Task: find the biaxial strain in the (100) plane at which the volume per atom of InAg6Sn (P4/mmm) reaches 19.317 Å³, within 0.007 Å³. Each trial is a PET-OMat-S calculation in UPET. You may choose from -1, 0, +1 and +2 %, and no other settings are possible.

A first calculation at 0 % yields 19.226 Å³.

So far the result is too low, and it is known that stretching a crystal usually gives it more volume. The search therefore continues with +1 % and obtains 19.271 Å³.

From a linear estimate based on the last two runs, the target lies near +2.0 %. The closest setting we can use is +2 %, giving 19.314 Å³.

This result lies within the tolerance, and the search ends here.